The task is to find, among 14 crystals of space group R3m that contain phosphorus, one with a lattice parameter a of 3.957 Å ± 0.050 Å. Candidates are calculated one after another with LAK in VASP.

The following table lists the candidates with their mean atomic mass, which is known beforehand.

```
candidate,mean atomic mass (u)
VWPC,69.4
In2AsP,83.9
NaPCO,20.5
ZrHf4PC4,88.4
InBP2,46.9
In2BiP,117.4
HgRuP2,90.9
In4SbAsP2,89.7
In5AsP4,77.3
SnPbSbP,119.7
In2SbP,95.6
Ga2AsP,61.3
Al3Ga2As2P3,46.3
In4As3P,89.4
```

A guide for the search comes from earlier results for crystals of space group R3m that contain phosphorus. Within this group, a higher mean atomic mass mostly goes with a larger lattice parameter a.

Starting with In5AsP4, the calculated lattice parameter a is 4.261 Å. The value is too high. We move to a lower mean atomic mass and take Ga2AsP (61.3 u), which gives 3.988 Å. The result matches the target of 3.957 Å within the tolerance, and this crystal is the one sought. The search ends after two runs.